## Searching over biaxial strain in the (001) plane for a target strain normal to the plane in LiCo3O6 (C2/m)

Using PET-OMat-S in UPET, I searched for the biaxial strain in the (001) plane that brings the strain normal to the plane of LiCo3O6 (C2/m) to 0.5 %, within 0.1 %. Runs can be done at -2, -1, +1 and +2 % and at no other setting.

I began with a run at +1 % and got -0.2 %.

At this point the result was too low. It is known that a crystal that is stretched in a plane usually gets thinner across it, and that told me which side to search on. The next setting was -2 %, with a result of 0.5 %.

Since this lies within the tolerance, no further runs were needed. The search took two runs in total.